We search 10 crystals that contain molybdenum for one with a density of states near the Fermi level of 0.30 states/eV per atom, give or take 0.03 states/eV per atom, running r2SCAN+SOC in the unnamed plane-wave code for one candidate at a time. The mean nearest-neighbour distances of the candidates come from earlier calculations and are listed below.

```
candidate         mean nearest-neighbour distance (Å)
Ta5Mo3 (P4/mmm)                                2.7661
ZrMoSi (Fmmm)                                  2.6183
HfMo2SiC4 (P3m1)                               2.0051
MoP2 (C2/m)                                    2.3914
TaMoC2 (R3m)                                   2.0366
TiTaMo4 (Cmmm)                                 2.7144
V5Mo3 (P4/mmm)                                 2.6249
TiMoSi4 (P4/mmm)                               2.6153
Nb5Mo3 (P4/mmm)                                2.7749
Ti3Mo2 (R-3m)                                  2.6418
```

Earlier results for crystals that contain molybdenum show that those with a larger mean nearest-neighbour distance mostly have a higher density of states near the Fermi level. This guides the choice of candidates.

The calculation for Nb5Mo3, our first pick, gives 0.82 states/eV per atom. That is too high, so we move to a crystal with a smaller mean nearest-neighbour distance: MoP2, at 2.3914 Å. It gives 0.22 states/eV per atom. The result lies below the target. Next is TiMoSi4, whose mean nearest-neighbour distance is larger (2.6153 Å), and it yields 0.31 states/eV per atom. This crystal fits 0.30 states/eV per atom, so the search closes after three runs.